## Tuning Nb5Co4W (P4/mmm) to a wanted volume per atom by varying the strain along [001] under uniaxial stress

To find the strain along [001] under uniaxial stress that brings the volume per atom of Nb5Co4W (P4/mmm) to 14.584 Å³ (within 0.009 Å³), I ran a series of r2SCAN calculations with the unnamed plane-wave code. The choice is limited to -0.75, 0, +0.75 and +1.5 %, so any answer has to be one of those.

A first calculation at 0 % comes out at 14.609 Å³. The value so far is too high. Since stretching a crystal usually gives it more volume, the next setting to try is -0.75 %, and that gives 14.563 Å³. This is a case where the available settings are simply too coarse. The results for the neighbours -0.75 % and 0 % bracket 14.584 Å³, but neither is within tolerance. The nearest is -0.75 %, at 14.563 Å³. A straight-line interpolation between the two suggests about -0.41 %.